Goal: find the biaxial strain in the (100) plane at which CsNbWO6 (Imma) has a band gap of 2.650 eV within 0.010 eV, using PBE calculations in the unnamed plane-wave code. Runs are possible only at 0, +1.5, +3 and +4.5 %.

With 0 % as the starting point, the value is 2.741 eV. Starting from an extreme setting gave a value that was too high. That leaves settings on one side only, and +1.5 % comes next, with a result of 2.691 eV. By a linear estimate, the target lies at about +2.7 %. Running at the nearest setting, +3 %, yields 2.624 eV. No setting meets the tolerance. The neighbouring settings +1.5 % and +3 % bracket the target of 2.650 eV, but neither result lies close enough. Closest is +3 %, at 2.624 eV. A straight line between the two results reaches the target at about +2.4 %.